Among 15 crystals of space group C2 that contain nitrogen, which one reaches a band gap of 2.8 eV, within 0.1 eV? Candidates are calculated one by one with PBE in Quantum ESPRESSO 7.5.

For all candidates, the mean atomic mass is known beforehand:

| candidate | mean atomic mass (u) |
|---|---|
| YScAl2In2N6 | 42 |
| ScAlN2O8 | 19 |
| Si3GeSn2N8 | 36 |
| Zr2HfCN2 | 67 |
| YScIn2N4 | 52 |
| Si3Ge3N8 | 30 |
| YSc2AlGaInN6 | 40 |
| Y2Sc4AlGa3In2N12 | 41 |
| Al2Ga2P3N | 38 |
| YSc4AlN6 | 32 |
| TiMoN | 53 |
| In4Ag3AuI4N4 | 96 |
| Au4BrN3Cl2 | 98 |
| ZrHf3Ta2N6 | 89 |
| Sc3GaIn2N6 | 43 |

To pick the next candidate, it helps that earlier results for crystals of space group C2 that contain nitrogen show the band gap mostly falling as the mean atomic mass rises: a higher mean atomic mass tends to mean a smaller band gap.

1. The first candidate is YSc2AlGaInN6, and its band gap comes out as 1.7 eV.
2. That is too low, so a crystal with a lower mean atomic mass comes next: ScAlN2O8, whose mean atomic mass is 19 u. It gives 3.9 eV.
3. The last two results, joined by a straight line, reach the target at a mean atomic mass of about 30 u. So next is Si3Ge3N8, with 30 u, giving 2.8 eV.

With that, the search is over, since this crystal meets the target within tolerance.